## Which of the crystals that contain lanthanum has the desired minimum direct gap?

The aim was to find, among 12 crystals that contain lanthanum, a crystal whose minimum direct gap is 3.2 eV to within 0.2 eV. Each candidate was calculated separately using r2SCAN+rVV10 in VASP 6.6.1. From earlier calculations, the volume per atom is already available for all candidates:

```
candidate,structure,volume per atom (Å³)
La2Se3,R-3m,33.0
LaTeCl,P6_3mc,33.5
KLaTe2,R-3m,38.5
LaMgNO,P4/mmm,15.2
LaN,rock salt,18.5
LaLuAl2O6,P-3m1,12.3
LaScAl2O6,P4/mmm,10.1
La2MgO4,I4/mmm,13.4
NaLaSn2O6,P4/mmm,13.1
LaYAl2O6,Imm2,10.5
LaTiNO2,I2_12_12_1,12.2
LaHS,P4/nmm,18.0
```

Among crystals that contain lanthanum, a larger volume per atom has generally gone together with a smaller minimum direct gap in earlier results. The selection here is guided accordingly.

Starting with LaLuAl2O6, the result is 4.3 eV. The value is too high. Moving to a larger volume per atom, the next candidate was LaN, with 18.5 Å³, and it gave 0.2 eV. Draw a straight line through the last two points. It reaches the target at a volume per atom of roughly 14.0 Å³. La2MgO4, at 13.4 Å³, is the closest match left. It gives 2.9 eV. A linear estimate from the last two points places the target near a volume per atom of 12.8 Å³. The closest remaining candidate is NaLaSn2O6, at 13.1 Å³, which yielded 3.1 eV. With this result, the crystal sought has been found, after four runs.